PBEsol calculations in GPAW are used to find, among 13 crystals that contain niobium, one with a formation energy of 0.2503 eV/atom. A result within 0.0600 eV/atom counts as a match. Candidates are calculated one by one. The mean atomic mass of each candidate is already known and listed below.

```
candidate,structure,mean atomic mass (u)
Nb5P6,P6_3/mcm,59.12
Nb3V3S8,Pm,49.14
NbWSi4,C2/m,64.85
Nb5VAs2,P-4m2,83.16
Nb2AsP,Cm,72.93
Nb2Cd3Sb4,P-43m,112.23
TaNbW5Mo,R3m,161.13
NbAs2,I4/mmm,80.92
ZrHfNb4,F-43m,106.89
Ti2TaNbN4,Pmm2,53.20
TaNbV2O10,Pm,38.27
LiNbS2,P-3m1,40.99
TaNbCN,Pmm2,74.97
```

Earlier results for crystals that contain niobium show that a higher mean atomic mass mostly goes with a higher formation energy. This guides the choice of candidates. First candidate: LiNbS2, with a formation energy of −1.1456 eV/atom. The value falls short. Moving to a higher mean atomic mass, the next candidate is ZrHfNb4 (106.89 u). It gives 0.0476 eV/atom. Linear estimate from the last two results: mean atomic mass of about 118.09 u. Nearest remaining candidate: Nb2Cd3Sb4, at 112.23 u. Result: 0.2861 eV/atom. That is close enough to 0.2503 eV/atom. This crystal is the one looked for.